We search 9 crystals of space group Cmcm for one with a density of states near the Fermi level of 0.398 states/eV per atom, within 0.010 states/eV per atom. Each candidate is calculated separately with optB88-vdW in VASP 6.6.1. The structures were relaxed beforehand with r2SCAN.

For all candidates, the mean atomic mass is known in advance:

| candidate | mean atomic mass (u) |
|---|---|
| InAg2 | 110.2 |
| BaSi | 82.7 |
| Ag2Sn | 111.5 |
| LuSi | 101.5 |
| AlAg2 | 80.9 |
| Ag2Au | 137.6 |
| MnCu2Sn | 75.2 |
| YbSi | 100.6 |
| LaSi | 83.5 |

Earlier results show a trend for crystals of space group Cmcm. A higher mean atomic mass usually comes with a lower density of states near the Fermi level. We choose candidates with this in mind.

1. First candidate: Ag2Au, with 0.282 states/eV per atom.
2. That falls short. A lower mean atomic mass should help, so we take Ag2Sn with 111.5 u. It yields 0.261 states/eV per atom.
3. The result for Ag2Sn moved away from the target, against the rule of thumb. So the mean atomic mass is not all that counts. We continue. Since the result is too low, the next candidate has a lower mean atomic mass: YbSi, at 100.6 u, giving 0.399 states/eV per atom.

This crystal is the one we were looking for.